Adjustment of share of Sr replaced by Ca to meet a volume per atom specification for Sr (fcc)

The task is to locate the share of Sr replaced by Ca at which Sr (fcc) reaches a volume per atom of 47.149 Å³, with a tolerance of 0.600 Å³. Calculations were done with MACE-MPA-0 in MACE. Only the following settings can be checked: 0, 12.5, 62.5, 75 and 100 %.

At 12.5 %, the starting point, the result is 53.411 Å³.

A second point is needed to find the direction, as the value is too high. At 0 % it is 54.797 Å³.

The last step went the wrong way, so 75 %, on the other side, is next. It gives 45.439 Å³.

From the last two points, a linear estimate places the target at about 61 %. The run at 62.5 %, the closest setting, returns 46.859 Å³.

This lies within tolerance of the target of 47.149 Å³, and the search ends after four runs.

Below is the complete list of runs, kept in the order they were performed.

```
share replaced (%)	volume per atom (Å³)
12.5	53.411
0	54.797
75	45.439
62.5	46.859
```